This search fixes the share of Ag replaced by Pt for which Ag2Au (C2/c) reaches a formation energy of 0.0117 eV/atom, give or take 0.0070 eV/atom. Calculations: r2SCAN, the unnamed code. The only settings we can calculate are 0, 25, 50, 75 and 100 %.

The run at 0 % gives -0.0664 eV/atom. The first run sits at an end of the available settings and comes out too low. That leaves settings on one side only. Next is 25 %, which gives -0.0557 eV/atom. The trend is right but the step too small. We push on to 50 % and obtain -0.0138 eV/atom. A straight line through the last two runs reaches the target at about 65 %. The nearest available setting is 75 %, and it gives 0.0154 eV/atom. That is within the tolerance. The search takes four runs in total.